**Searching over the strain along [100] under uniaxial stress for a target minimum direct gap in Ba2Sn3PbO9 (P4/mmm)**

At what strain along [100] under uniaxial stress does the minimum direct gap of Ba2Sn3PbO9 (P4/mmm) reach 2.26 eV, to within 0.01 eV? We answer this with calculations using r2SCAN in VASP 6.6.1. Calculations are possible at 0, +1, +2 and +3 %, but not at any setting in between.

A first run at 0 % yields 2.39 eV. At the extreme setting the value is too high. With no setting further out to try, the search has to continue on the opposite side, and +2 % is the next candidate. Its result is 2.26 eV. This is within the tolerance, so the search stops here.